# Search over the biaxial strain in the (100) plane for a target in-plane stress of SiO2 (rutile)

I wanted to know at which biaxial strain in the (100) plane the in-plane stress of SiO2 (rutile) would come to 18.00 GPa, within 2.00 GPa. This was worked out with non-SCC DFTB calculations in DFTB+ 25.1. We were able to run the calculations at -2, -1, +1 and +2 % and at no other settings.

At +1 %, the first calculation gave 10.28 GPa.

At this point the value was too low. From physics, more stretching needs more tensile stress. Following this, +2 % was run next and gave 16.63 GPa. Since this lay within the tolerance, no further runs were needed, and two runs had been made in total.